### Dependence of the lattice parameter a of Pt (fcc) on share of Pt replaced by Au

For Pt (fcc), the share of Pt replaced by Au is sought that gives a lattice parameter a of 3.915 Å to within 0.008 Å. Each setting is evaluated with PET-OMAD-S in UPET 0.3.1. Runs can be carried out at 0, 25, 50, 75 and 100 %, and at no other settings.

The first run, at 50 %, gives 3.990 Å.

Too high a value after one run leaves the direction open, so 100 % is tried next and gives 4.077 Å.

According to a linear estimate from the last two runs, the target lies at about 7 %. A run at the nearest available setting, 0 %, gives 3.915 Å.

This lies within the tolerance, and the search ends.